### The minimum direct gap of films that contain oxygen and the search for a set value

Which of 13 films that contain oxygen has a minimum direct gap of 5.0 eV, within 0.1 eV? We calculate the minimum direct gap with r2SCAN in VASP 6.6.1, one candidate at a time.

Here is the mean nearest-neighbour distance for each candidate, taken from earlier calculations.

| candidate | crystal structure | film | mean nearest-neighbour distance (Å) |
|---|---|---|---|
| Na2SeO4(010) | Fddd | 10.4 Å | 1.84 |
| SiGeO4(110) | C222_1 | 5.0 Å | 1.65 |
| ScAlO3(11-20) | R-3 | 7.5 Å | 1.88 |
| GeO2(100) | Pbcn | 8.6 Å | 1.83 |
| PbSO3(010) | P2_1/m | 8.1 Å | 1.73 |
| Ta2O5(010) | Cmmm | 19.5 Å | 1.93 |
| Sr2MgWO6(100) | I4/m | 8.3 Å | 1.99 |
| NaLaO2(11-20) | R-3m | 5.4 Å | 2.32 |
| Li2SiO3(110) | Cmc2_1 | 9.2 Å | 1.69 |
| ZnSn2O3(100) | C2/m | 4.4 Å | 2.01 |
| KClO3(11-20) | R3m | 5.7 Å | 1.74 |
| K2Zn6O7(100) | P4_2/mnm | 10.8 Å | 2.02 |
| Al2Ge2O7(001) | C2/c | 4.6 Å | 1.69 |

Earlier results for films that contain oxygen give a useful rule. A larger mean nearest-neighbour distance mostly comes with a smaller minimum direct gap. So the mean nearest-neighbour distance guides the choice.

1. For Al2Ge2O7(001), the first candidate, the minimum direct gap is 4.0 eV.
2. Below the target. Next candidate: SiGeO4(110), with a smaller mean nearest-neighbour distance of 1.65 Å. Result: 5.1 eV.

This crystal meets the target of 5.0 eV. The search ends after two runs.